Using PBEsol in VASP 6.6.1, we searched among 12 films that contain silicon for one whose work function is 3.43 eV, allowing a deviation of 0.04 eV, and calculated the candidates one by one. As a starting point, the mean nearest-neighbour distance of each candidate, obtained in earlier calculations, is given in the table below.

| candidate | crystal structure | film | mean nearest-neighbour distance (Å) |
|---|---|---|---|
| NbReSi(10-10) | P-62m | 5.9 Å | 2.511 |
| NbSi2(0001) | P6_222 | 4.4 Å | 2.542 |
| TiMoSi2(100) | Imm2 | 4.6 Å | 2.505 |
| TiVSi2(100) | – | 7 Å, V at the surface | 2.533 |
| TiNbSi4(100) | Pmma | 7.1 Å | 2.463 |
| Co2CuSi3(111) | – | 12 Å, Cu at the surface | 2.268 |
| Si4GeC(010) | Cm | 5.4 Å | 2.041 |
| ZrSi2(001) | Fddd | 11.2 Å | 2.568 |
| VRuSi(110) | half-Heusler | 4.0 Å | 2.321 |
| NiSiGe(110) | half-Heusler | 7.8 Å | 2.354 |
| CoRuSiGe(001) | P2_1 | 14.1 Å | 2.346 |
| SrLaNi4Si4(100) | – | 8 Å, Sr at the surface | 2.405 |

For films that contain silicon, previous results indicate that the work function tends to be smaller where the mean nearest-neighbour distance is larger, and the choice of the next candidate followed this trend.

1. A first calculation, for SrLaNi4Si4(100), yielded a work function of 3.70 eV.
2. With the value above the target, we moved to TiMoSi2(100), whose mean nearest-neighbour distance of 2.505 Å is larger, and found 3.97 eV.
3. The value for TiMoSi2(100) went the wrong way, contrary to the rule we had assumed, so other influences besides the mean nearest-neighbour distance must play a part. We kept searching. Since the value lay above the target, the next candidate was ZrSi2(001), which has a larger mean nearest-neighbour distance of 2.568 Å, and its calculation returned 3.43 eV.

That matches the target of 3.43 eV, and the search was complete.